# Locating the pressure at which GeSb2Te2S2 (Cm) reaches a target volume per atom

Using UPET 0.3.1 with PET-OMat-S, we locate the pressure at which GeSb2Te2S2 (Cm) reaches a volume per atom of 30.360 Å³ to within 0.200 Å³. The available settings are limited to 0, 0.5, 1 and 1.5 GPa.

The first run, at 0 GPa, gives 30.926 Å³. So far the result is too high. From physics, pressure lowers the volume per atom. This points to 1 GPa, and the run gives 29.156 Å³. The last two runs define a straight line that meets the target at about 0.32 GPa. We therefore calculate at 0.5 GPa, the nearest option, which gives 29.885 Å³. Between 0 GPa and 0.5 GPa, two adjacent settings, the result passes the target of 30.360 Å³, but neither run lands within the tolerance. We report 0.5 GPa as the closest, with 29.885 Å³. Linear interpolation places the target at about 0.27 GPa.